At which share of Bi replaced by Sb does Bi (R-3m) reach a lattice parameter a of 4.5035 Å, within 0.0090 Å? HSE06 calculations in the unnamed plane-wave code answer this. The search is restricted to the settings 0, 12.5, 50, 87.5 and 100 %.

The first run, at 50 %, gives 4.4215 Å. Too low, but which way to go is not yet known. At 100 %: 4.3154 Å. Drawing a straight line through the last two results gives roughly 11 %. The closest setting, 12.5 %, yields 4.4862 Å. A linear estimate puts the target at about 4 %, so 0 % is next and gives 4.5091 Å. This lies within the tolerance. Done after four runs.